Finding a crystal with a chosen effective electron mass among crystals of space group Fm-3m

Among 10 crystals of space group Fm-3m, the aim is to find one whose effective electron mass is 0.226 mₑ, within 0.010 mₑ. Each candidate is calculated in turn with PBEsol using GPAW. Earlier calculations provide the band gap for all candidates, shown in the table.

\begin{tabular}{lr}
\hline
candidate & band gap (eV) \\
\hline
Cs2InAgF6 & 1.909 \\
BaCaTi2O6 & 1.822 \\
K2LuAgI6 & 1.993 \\
KYSn2O6 & 1.736 \\
SrHf2PbO6 & 3.069 \\
In2SnF6 & 3.054 \\
Na3InF6 & 4.831 \\
BaSrHf2O6 & 3.579 \\
Ba2ZnTeO6 & 0.815 \\
Li3Sb & 0.722 \\
\hline
\end{tabular}

In earlier results for crystals of space group Fm-3m, band gap and effective electron mass have mostly risen together, a larger band gap going with a larger effective electron mass. This helps decide which candidate to try.

For the first candidate, Ba2ZnTeO6, the result is 0.197 mₑ.

To bring the value up, a crystal with a larger band gap is chosen: KYSn2O6, at 1.736 eV. It gives 0.221 mₑ.

With this result the target is met, and the search among the crystals is complete.